# The lattice parameter a of TiV3Mo8 (P-4m2) as a function of share of V replaced by Hf

The question addressed here is at which share of V replaced by Hf the lattice parameter a of TiV3Mo8 (P-4m2) equals 5.199 Å to within 0.009 Å. Calculations with r2SCAN in VASP are used to answer it. The available runs are restricted to the settings 0, 33.3, 66.7 and 100 %.

At 66.7 %, the first run yields 5.270 Å. This is above the target, and a single run does not show in which direction to move. A second run is therefore made at 33.3 %. It gives 5.222 Å.

Since the last step did not go far enough, the setting is advanced to 0 %, which yields 5.179 Å. No available setting reproduces the target of 5.199 Å within the tolerance. It lies between the results for the neighbouring settings 0 % and 33.3 %, of which 0 % is closer, with 5.179 Å. Linear interpolation between the two gives about 15 %.